Here the target is a film height of 3.66 Å for TaNbPdS6 (single layer), within 0.01 Å, and the quantity we vary is the biaxial strain in its plane. Calculations are done with PBEsol in GPAW. Keep in mind that calculations are available only at 0, +1, +2 and +4 %, so the answer has to be one of these settings.

The calculation at +2 % comes out at 3.58 Å. Since the result lies below the target and a single run shows no trend, we add a run at +1 %. It gives 3.62 Å. The linear estimate through the last two runs is about 0.0 %. At 0 %, the nearest setting available, the result is 3.66 Å. The target is met within the tolerance, and the search is complete.